**NbSi2C3 (P3m1): the pressure that gives a chosen mean nearest-neighbour distance**

The question here is the pressure at which the mean nearest-neighbour distance of NbSi2C3 (P3m1) comes to 1.929 Å, within 0.001 Å. It is answered by calculations with SevenNet-0 in SevenNet. Calculations can be done at 0, 3, 6 and 9 GPa and at no other setting.

The first value, obtained at 6 GPa, is 1.921 Å. It is known that pressure usually brings the atoms closer together. With the current value too low, the search continues at 0 GPa, which yields 1.938 Å. A straight line through the last two runs reaches the target at about 3.2 GPa. The nearest setting available is 3 GPa, which gives 1.929 Å. The result lies close enough to 1.929 Å, so the search stops after three runs.